**Crystals of space group P6/mmm: screening by density**

Target: a density of 2.22 g/cm³ (within 0.40 g/cm³) among 12 crystals of space group P6/mmm. Candidates are calculated one at a time with PBE using VASP. The mean atomic mass is already known for each candidate:

```
candidate  mean atomic mass (u)
SrTi2O4                   35.34
Y3Zr2F                    78.03
Rb3AlAs2                  72.20
LiTbH4                    28.32
Hf2TaN2                  113.19
Mg5SiN2                   22.20
Ti2BeO3                   25.46
TaAl2F                    63.48
CuPt2                    151.24
K5P3                      36.05
MgCd2O3                   49.52
LaO4                      40.58
```

The candidates are crystals of space group P6/mmm. Earlier results for crystals of space group P6/mmm indicate that a higher mean atomic mass mostly comes with a higher density, and this guides which candidate is tried.

Ti2BeO3 comes first and gives 3.78 g/cm³. The result exceeds the target. Next is Mg5SiN2, whose mean atomic mass is lower at 22.20 u, and it gives 2.06 g/cm³. With this result the crystal meets the target of 2.22 g/cm³, after two runs in all.